Mean nearest-neighbour distance of CsKCl2 (R-3m) as a function of pressure

The pressure required for CsKCl2 (R-3m) to have a mean nearest-neighbour distance of 3.11 Å, within a tolerance of 0.01 Å, is found through a series of r2SCAN calculations in VASP 6.6.1. Calculations are available only at the settings 0, 2, 4 and 6 GPa.

The search begins at 6 GPa, where the result is 3.02 Å. Physical reasoning fixes the next step. The present value is too low, and pressure usually brings the atoms closer together, so the search continues with 2 GPa, giving 3.15 Å.

A linear estimate from the last two results places the target near 3.2 GPa. The closest setting available, 4 GPa, yields 3.08 Å. No available setting meets the target within the tolerance. The target of 3.11 Å lies between the results for the neighbouring settings 2 GPa and 4 GPa, but neither result is close enough. The nearest is 4 GPa, with 3.08 Å, and a linear interpolation between the two reaches the target at about 3.1 GPa.

The runs are summarized below in the sequence in which they were made.

| pressure (GPa) | mean nearest-neighbour distance (Å) |
|---|---|
| 6 | 3.02 |
| 2 | 3.15 |
| 4 | 3.08 |